Among 12 crystals that contain hafnium, we want the one whose minimum optical phonon frequency lies within 4.0 cm⁻¹ of 123.8 cm⁻¹. We calculate the minimum optical phonon frequency for one candidate at a time with GFN1-xTB, using tblite.

The table below lists the volume per atom of each candidate, taken from earlier calculations.

<table>
<tr><th>candidate</th><th>volume per atom (Å³)</th></tr>
<tr><td>HfTi3S8 (P-4m2)</td><td>17.83</td></tr>
<tr><td>HfTaSi8C10 (Cm)</td><td>12.01</td></tr>
<tr><td>HfSi5N8 (Pm)</td><td>12.03</td></tr>
<tr><td>HfTi3C2N2 (Pmm2)</td><td>9.92</td></tr>
<tr><td>HfW3S8 (P-6m2)</td><td>18.09</td></tr>
<tr><td>HfTi5C3N3 (Cm)</td><td>9.81</td></tr>
<tr><td>HfSi3C4 (P3m1)</td><td>12.53</td></tr>
<tr><td>HfSi5C6 (Pm)</td><td>12.02</td></tr>
<tr><td>HfTi6C7 (R-3m)</td><td>10.08</td></tr>
<tr><td>HfTi5C2N2 (C2)</td><td>11.72</td></tr>
<tr><td>HfSi5N8 (F-43m)</td><td>9.67</td></tr>
<tr><td>HfSi5Ge2C4 (Pmm2)</td><td>15.09</td></tr>
</table>

For crystals that contain hafnium, previous results indicate that the minimum optical phonon frequency mostly falls as the volume per atom rises: a larger volume per atom tends to mean a lower minimum optical phonon frequency. The choice of candidate follows this trend.

Starting with HfSi5C6, we obtain 86.2 cm⁻¹. The result falls short, so we pick HfSi5N8 (F-43m), with a smaller volume per atom of 9.67 Å³. Its result is 148.0 cm⁻¹. A straight line through the last two results suggests a volume per atom near 10.59 Å³. HfTi6C7, at 10.08 Å³, is the nearest remaining candidate and yields 75.5 cm⁻¹. Since the value is too low, the next choice is HfTi5C3N3, whose volume per atom of 9.81 Å³ is smaller. It yields 121.7 cm⁻¹. That meets the requirement, and this crystal is the one the search was after. The search took four runs.